At which thickness of a film with (11-20) faces does the band gap of Al2CS (R3m) come to 0.84 eV, within 0.04 eV? Calculations with LDA, run in CP2K 2026.2, are used to answer this. The crystal structures had been relaxed with a different method, PBE, before these calculations. Calculations are possible at 3.5, 6.9, 10.4 and 13.8 Å and at no other setting.

The first run is made at 3.5 Å. Result: 1.95 eV. An extreme setting was used first and produced a result above the target. Only one side of the range is left to search. 10.4 Å gave 0.84 eV. With this, the target of 0.84 eV is matched within the tolerance. The search ends here.